The pressure at which the lattice parameter c of MgTiO3 (R-3c) equals 12.96 Å, to within 0.02 Å, is found by calculations in MACE with MACE-MPA-0. Only the following settings are available for calculation: 0, 3, 6 and 12 GPa.

First run: 0 GPa, result 13.38 Å.

The value so far is too high. Since pressure usually shortens the lattice parameters, the next run uses 6 GPa. It gives 13.17 Å.

A line through the last two points meets the target at about 12.0 GPa. The run at 12 GPa, the nearest setting, yields 12.97 Å.

The deviation from the target 12.96 Å is within the tolerance. The search ends here.